We seek, among 11 crystals of space group R3m, a crystal with a minimum direct gap of 1.92 eV. A deviation of 0.08 eV is accepted. Each candidate is calculated separately with r2SCAN, using the unnamed plane-wave code. For each candidate, the volume per atom has already been calculated. We collect these values here.

| candidate | volume per atom (Å³) |
|---|---|
| ZrSnO3 | 14.7 |
| MgZn2Cd2Te5 | 32.3 |
| SnTe | 32.9 |
| ZrTiSn2O6 | 13.6 |
| AlInP2 | 23.1 |
| NbCu3Se3S | 22.2 |
| ZnBeS2 | 17.0 |
| GaAl3As4 | 22.9 |
| Al3In2As3P2 | 24.0 |
| K4CdAsP | 37.3 |
| YSc2InN4 | 12.5 |

The choice is guided by a trend. For crystals of space group R3m, those with a larger volume per atom mostly show a smaller minimum direct gap.

We begin with ZrSnO3. The result is 3.20 eV.

Too high. We move to a larger volume per atom and select AlInP2, with 23.1 Å³. There the value is 1.93 eV.

The search is complete after two runs. This is the crystal sought.